# How the share of Ta replaced by Mo controls the density of states near the Fermi level of TaNb (CsCl type)

The task is to find the share of Ta replaced by Mo at which TaNb (CsCl type) has a density of states near the Fermi level of 0.68 states/eV per atom, to within 0.03 states/eV per atom, using calculations with PBE in CP2K 2026.2. The structures entering these calculations come from an earlier relaxation with PBEsol. Only 0, 33.3, 66.7 and 100 % are available as settings for the runs, and any answer must be chosen from among them.

The first calculation, at 33.3 %, yields 1.06 states/eV per atom.

Because the result is too high and a single run says nothing about the direction, we add a run at 0 %. The result is 1.30 states/eV per atom.

A linear estimate from the last two runs puts the target at roughly 86 %. The nearest setting available is 100 %, which gives 0.66 states/eV per atom.

That is close enough to the target of 0.68 states/eV per atom, and the search stops after three runs.

Taken together, the calculations above make up the following list of runs, given in chronological order.

```
share replaced (%)  DOS within 0.4 eV of the Fermi level (states/eV per atom)
33.3                                                                     1.06
0                                                                        1.30
100                                                                      0.66
```